Searching single layers for a wanted electron affinity

The task is to find, among 10 single layers, a crystal whose electron affinity is 4.798 eV to within 0.100 eV. The electron affinity is computed with LDA in VASP 6.6.1, one crystal after another. From earlier calculations we have the following values of band gap for the candidates.

```
candidate  band gap (eV)
MgI2                3.51
ZrSn2S6             0.84
Bi2Te2S             0.86
Bi3SbSe6            0.63
Sc2GeTe4            0.65
SnO2                2.82
B3PN2               1.94
AlN                 2.99
PtO2                1.64
GaS                 2.49
```

In earlier work on single layers, crystals with a larger band gap mostly had a smaller electron affinity. We rely on this trend, within single layers, to pick the next candidate. Starting with MgI2, we find an electron affinity of 2.966 eV. The result is below target, so B3PN2, with a smaller band gap of 1.94 eV, is next. It gives 2.913 eV. Here the trend breaks down: B3PN2 ends up further from the target. We keep in mind that the band gap is only a rough guide and continue. As the value falls short of the target, the next candidate is chosen with a smaller band gap. This is Bi3SbSe6 (0.63 eV), which yields 5.280 eV. A linear estimate from the last two points suggests a band gap near 0.90 eV. The closest remaining candidate is Bi2Te2S, at 0.86 eV, which gives 4.721 eV. We have found the crystal we were looking for, after four runs.